Picking a crystal by change in volume per atom from among point defects in crystals that contain nitrogen

We have 13 point defects in crystals that contain nitrogen, and we want the one whose change in volume per atom comes to 3.07 %, give or take 0.20 %. Each candidate gets its own PBE calculation in GPAW 26.7.0. From earlier calculations, we already know the distance to the site's neighbours of each candidate:

```
candidate   crystal structure                                         defect  mean distance to neighbours (Å)
Si2GeN4                    Pm                     Sn-doped, cell of 28 atoms                             2.00
HfN               zinc blende                     Ta-doped, cell of 32 atoms                             2.07
SiGeN2O                    Cm                     Cl-doped, cell of 30 atoms                             2.34
InAlN2                   P3m1  25% O, +1% biaxial strain in the (0001) plane                             2.16
Zr2HfN3                 P-3m1                                        16.7% C                             2.29
B2AsN                   P-4m2                      S-doped, cell of 32 atoms                             1.94
ScAl5N6                    R3                      O-doped, cell of 24 atoms                             2.04
RuMoN2               P6_3/mmc                                       12.5% Sn                             2.38
TaW2CN2                    Cm                                          25% P                             2.35
Ti2CN                  P4/mmm                                          25% O                             2.20
HfNb2Mo3N6              P-6m2                                        16.7% C                             2.18
Ti5C2N3                  C2/m                     Pb-doped, cell of 30 atoms                             2.29
Ca2N                     R-3m                                          25% C                             2.49
```

We can use a trend from earlier results: among point defects in crystals that contain nitrogen, the distance to the site's neighbours and the change in volume per atom mostly rise together. So when the change in volume per atom should be larger, we pick a candidate whose distance to the site's neighbours is larger.

First up is HfNb2Mo3N6 with 16.7% C, with a change in volume per atom of 0.28 %.

This is below the target. The next crystal is RuMoN2 with 12.5% Sn, whose distance to the site's neighbours of 2.38 Å is larger. It gives 3.48 %.

From the last two results, a straight line says we need a distance to the site's neighbours of roughly 2.35 Å. Among the remaining crystals, TaW2CN2 with 25% P is nearest with 2.35 Å. Its result is 7.84 %.

That went the wrong way: TaW2CN2 with 25% P took us away from the target. The distance to the site's neighbours is only a rough guide. Since the value is too high, the next choice is Zr2HfN3 with 16.7% C, with a smaller distance to the site's neighbours of 2.29 Å. The calculation returns 1.47 %.

As the result falls short of the target, Cl-doped SiGeN2O, with a larger distance to the site's neighbours of 2.34 Å, is calculated next and gives 3.05 %.

That settles it: this is the crystal we were looking for, found after five runs.